The question is this. At which share of Fe replaced by Co does the volume per atom of FeNiB (Fmmm) reach 8.59 Å³, within 0.01 Å³? We answer it with calculations using r2SCAN in VASP. The available settings are limited to 0, 25, 50, 75 and 100 %. Other settings cannot be computed.

Our first run is at 25 %. It yields 8.82 Å³.

We are above the target so far. To learn which way to go, we calculate at 50 % as well, which gives 8.76 Å³.

The change helped, yet the target is still ahead. The next run, at 100 %, yields 8.59 Å³.

This meets the target of 8.59 Å³ within the tolerance. The search took three runs.